The aim is to identify which of 12 crystals that contain oxygen has a shear modulus of 12.5 GPa, within 3.0 GPa. The shear modulus is calculated for one candidate at a time with SevenNet-0 in SevenNet. For each candidate, the formation energy has been obtained in earlier calculations. These values are listed here.

<table>
<tr><th>candidate</th><th>formation energy (eV/atom)</th></tr>
<tr><td>KNaTa2O6 (P4/mmm)</td><td>−2.6877</td></tr>
<tr><td>SrCaHf2O6 (P4/mmm)</td><td>−3.3413</td></tr>
<tr><td>Mg4Zn3O7 (R-3m)</td><td>−2.1343</td></tr>
<tr><td>SrCaHf2O6 (Amm2)</td><td>−3.3458</td></tr>
<tr><td>Na4PtO4 (I4/m)</td><td>−1.1932</td></tr>
<tr><td>SnO2 (fluorite)</td><td>−1.4514</td></tr>
<tr><td>Ba2TaSbO6 (P4/mmm)</td><td>−2.5074</td></tr>
<tr><td>NaLaTi2O6 (P4/mmm)</td><td>−3.0777</td></tr>
<tr><td>ZnCdO2 (R3m)</td><td>−1.2055</td></tr>
<tr><td>Ti2SiGeO8 (I-4)</td><td>−2.5027</td></tr>
<tr><td>Ba2ZrSnO6 (P4/mmm)</td><td>−2.7616</td></tr>
<tr><td>RbCaCO3F (P-6m2)</td><td>−2.4537</td></tr>
</table>

The choice of candidates is guided by earlier results for crystals that contain oxygen, in which a higher formation energy mostly goes with a lower shear modulus.

A first calculation for Ba2ZrSnO6 gave a shear modulus of 85.2 GPa. Since the value was above the target, Na4PtO4 was tried next, with a higher formation energy of −1.1932 eV/atom. The result was 10.5 GPa. The result lies within the tolerance, and the crystal is taken as the one that was looked for.